For VW2Si6 (Immm), the question was at which pressure its change in volume per atom would equal -1.867 %, within 0.200 %. It was answered with PBEsol calculations run in VASP. Runs were possible only at 4, 8, 12 and 16 GPa.

The first run, at 12 GPa, gave -4.872 %. Since the result was too low and a single run did not show the direction, 4 GPa was tried next. The value there was -1.767 %. That value was close enough to -1.867 %, and the search stopped there, having taken two runs. Between the runs, interpolation gave about 4.26 GPa as the setting for exactly -1.867 %.